The question here is at which biaxial strain in the (111) plane the volume per atom of Ba2ZrPbO6 (Fm-3m) reaches 15.186 Å³, within 0.040 Å³. We'll answer it with PBEsol calculations in Quantum ESPRESSO 7.5. The runs are limited to -2, -1, 0, +1 and +2 %, with nothing in between.

The first run, at -1 %, gives 14.908 Å³. The value so far is too low, and we know that stretching a crystal usually gives it more volume. That points us to 0 %, which gives 15.088 Å³.

From a straight line through the last two runs, the target should be around +0.5 %. We run at +1 %, the nearest available setting, and get 15.273 Å³. The target of 15.186 Å³ lies between the results for 0 % and +1 %, which are neighbouring settings, but neither one is within the tolerance. The closer of the two is +1 %, at 15.273 Å³. A straight line between the two results would hit the target at about +0.5 %.